Calculations with PBEsol in GPAW 26.7.0 are used to find the biaxial strain in the (11-20) plane for which SiGe (P3m1) attains a strain normal to the plane of 1.9 %, to within 0.2 %. The settings considered here are restricted to -3, -1.5, +1.5 and +3 %.

The search is begun at +3 %, where -1.3 % is found. It is known that a crystal that is stretched in a plane usually gets thinner across it. With the current value too low, the calculation was therefore repeated at -1.5 %, which yielded 0.8 %.

A linear estimate from the last two runs places the target near -3.9 %. The closest setting available is -3 %, and it yields 2.0 %. This lies within the tolerance, and the search was concluded after three runs.

A complete list of the runs, arranged chronologically, is given in the following table.

```
strain (%)  normal strain (%)
3                        -1.3
-1.5                      0.8
-3                        2.0
```